This search covers 12 crystals of three elements. It seeks a maximum zone-centre phonon frequency without LO shift of 570.8 cm⁻¹ (tolerance 10.0 cm⁻¹) and calculates it with PET-OMat-S in UPET 0.3.1 for one candidate at a time.

For each candidate, the bulk modulus from earlier calculations is as follows.

| candidate | bulk modulus (GPa) |
|---|---|
| NiRuGe4 (R-3m) | 120.4 |
| TiBiO3 (cubic perovskite) | 179.3 |
| Ta6AlNi (Pm-3) | 173.6 |
| YGaN2 (P4/mmm) | 146.1 |
| HfTaSi (P3_212) | 153.8 |
| LaAl2As2 (P-3m1) | 63.1 |
| YIn5N6 (C2/m) | 164.9 |
| GdYN2 (P4/mmm) | 149.1 |
| CaMnO3 (R-3) | 127.0 |
| WMo3N4 (P3m1) | 357.5 |
| Ta2VN3 (P-6) | 281.6 |
| W3Mo2N5 (Amm2) | 355.9 |

The choice is guided by earlier results for crystals of three elements: where the bulk modulus is higher, the maximum zone-centre phonon frequency without LO shift is mostly higher as well. The first candidate is WMo3N4. Its maximum zone-centre phonon frequency without LO shift comes out at 611.7 cm⁻¹. Too high. Next comes W3Mo2N5, with a lower bulk modulus of 355.9 GPa, giving 571.8 cm⁻¹. This is the crystal the search was for, and no further candidate is checked.